Screening crystals that contain lutetium for a target density

The target is a density of 9.23 g/cm³, within 0.10 g/cm³. There are 12 crystals that contain lutetium to choose from. Each is calculated in turn with optB88-vdW in VASP 6.6.1.

The mean atomic mass is known for all candidates. It is listed below.

```
candidate  structure  mean atomic mass (u)
LuTe         WC type                151.28
LuAgF4          R-3m                 59.81
LaLuF6          P2/m                 53.48
LuYZrTa         Pmm2                134.01
Ba2LuSbO6      Fm-3m                 66.74
Lu3TlC         Pm-3m                148.26
LuTa2InO8         P2                 64.97
LuS        rock salt                103.52
LuRu2Si2      I4/mmm                 86.66
LuScS2        P4/mmm                 71.01
LuYF6           P2/m                 47.23
LuYN2          P-3m1                 72.97
```

Among crystals that contain lutetium, a higher mean atomic mass mostly goes with a higher density. This follows from earlier results and guides the search. The search begins with LaLuF6. Its density is 5.70 g/cm³. Too low. A crystal with a higher mean atomic mass is next. LuYZrTa has 134.01 u and gives 9.20 g/cm³. This matches the target of 9.23 g/cm³. The search stops with this crystal.